**Target maximum zone-centre phonon frequency without LO shift among crystals of space group Pm**

The search covers 9 crystals of space group Pm, with a target maximum zone-centre phonon frequency without LO shift of 396 cm⁻¹ and a tolerance of 20 cm⁻¹. The maximum zone-centre phonon frequency without LO shift of one candidate at a time is calculated with PBE in VASP.

Values of mean nearest-neighbour distance for all candidates are available from previous calculations:

| candidate | mean nearest-neighbour distance (Å) |
|---|---|
| BeCd2HgSe4 | 2.47 |
| Si3Ge3Sn2 | 2.49 |
| AlInBiAs | 2.64 |
| MgZn2CdS4 | 2.39 |
| BeCd2HgTe4 | 2.66 |
| BeCd2HgS4 | 2.34 |
| Si3GeSn2N8 | 1.81 |
| Al2GaBN4 | 1.75 |
| YGa3N4 | 1.99 |

Earlier results for crystals of space group Pm show that a larger mean nearest-neighbour distance mostly comes with a lower maximum zone-centre phonon frequency without LO shift. This trend guides the choice of candidates.

The first candidate is BeCd2HgS4, with a calculated maximum zone-centre phonon frequency without LO shift of 518 cm⁻¹. The value lies above the target, so Si3Ge3Sn2, whose mean nearest-neighbour distance is larger at 2.49 Å, is calculated next. It gives 394 cm⁻¹. This lies inside the tolerance, which identifies this crystal as the one sought.